This search looked for a crystal among 12 crystals of space group Cmcm with a refractive index of 2.077, within 0.040. The refractive index was computed one candidate at a time, with r2SCAN in the unnamed code.

Before the search, the minimum direct gap of each candidate was collected from earlier calculations:

| candidate | minimum direct gap (eV) |
|---|---|
| NaBF4 | 9.38 |
| BaCdSO | 2.21 |
| BaMgSO | 3.12 |
| AgBF4 | 3.79 |
| C | 3.77 |
| SrO2 | 3.35 |
| BaZnSO | 2.97 |
| MgGeO3 | 3.69 |
| TlPbI3 | 2.53 |
| BaCaSO | 2.64 |
| Ba2SrO3 | 3.12 |
| MgSiO3 | 6.02 |

Since earlier results for crystals of space group Cmcm mostly paired a larger minimum direct gap with a lower refractive index, this was used to decide which candidate to try.

First, Ba2SrO3 was calculated, giving a refractive index of 2.009. The value was too low. The next candidate therefore had a smaller minimum direct gap: BaCaSO, with 2.64 eV, which gave 2.053. This crystal was therefore the one sought, found after two runs.